Out of 11 crystals that contain iron, the search looks for one with a mean nearest-neighbour distance of 2.6206 Å ± 0.0070 Å. Each candidate is calculated in turn with MACE-MPA-0 in MACE 0.3.16. For every candidate, the mean atomic mass is available in advance, as shown here.

| candidate | structure | mean atomic mass (u) |
|---|---|---|
| Fe2Co3Pt3 | P-4m2 | 109.22 |
| Fe2NiCuPt4 | P4/mmm | 126.78 |
| FeCo3Ni3Ge | P4mm | 60.17 |
| Fe2Ni3 | R-3m | 57.55 |
| FeCoIrSi | F-43m | 83.77 |
| Sc6FeTe2 | P-62m | 64.53 |
| Fe3NiAg2Pt6 | C2/m | 134.37 |
| Fe6PtGe | P4/mmm | 75.35 |
| Ta2FeRu | P4/mmm | 129.70 |
| FeCo3Pt4 | P-4m2 | 126.62 |
| Fe2Co3Au3 | Pmmm | 109.92 |

Earlier results for crystals that contain iron show that those with a higher mean atomic mass mostly have a larger mean nearest-neighbour distance. This guides the choice of the next candidate.

The search starts with Fe3NiAg2Pt6, which gives 2.6812 Å. As the result exceeds the target, the next candidate should have a lower mean atomic mass. Fe2Co3Au3, with 109.92 u, yields 2.6176 Å. This crystal is the one that was sought, and the search ends here.